Among 14 crystals that contain silicon, we are looking for a band gap of 3.3 eV, within 0.2 eV, calculating one candidate after another with revPBE in GPAW. For the geometry, we relied on structures relaxed earlier with PBEsol.

The table gives the known mean atomic mass of each candidate.

| candidate | structure | mean atomic mass (u) |
|---|---|---|
| CdNi2Si | P6_3/mmc | 64.5 |
| ZrHfSiGe | Pm | 92.6 |
| Si3N4 | Fd-3m | 20.0 |
| Ir2SiGe | Pmn2_1 | 121.3 |
| Ni2PdIrSi4 | Pm | 66.0 |
| PtSi | Pnma | 111.6 |
| SiO2 | I4_1/amd | 20.0 |
| Zn2Co2Ru2SiGe | P-4m2 | 68.9 |
| SiO2 | P6_3/mmc | 20.0 |
| Si3Sn | P-4m2 | 50.7 |
| MgZnSi2O6 | Cm | 24.2 |
| Si2Ge3SnN8 | Pm | 36.1 |
| MgSiP2 | Pna2_1 | 28.6 |
| YInSi2O7 | C2 | 33.8 |

In earlier results for crystals that contain silicon, those with a higher mean atomic mass have tended to show a smaller band gap, and we use that to choose the next candidate.

First up is PtSi, with a band gap of 0.0 eV. The result is below the target, so the next pick has a lower mean atomic mass. That is CdNi2Si, with 64.5 u, and it gives 0.0 eV. Too low. Going to a lower mean atomic mass, we tried Si3N4 (20.0 u) and got 3.4 eV. So this is the crystal we were looking for, and the search ends after three runs.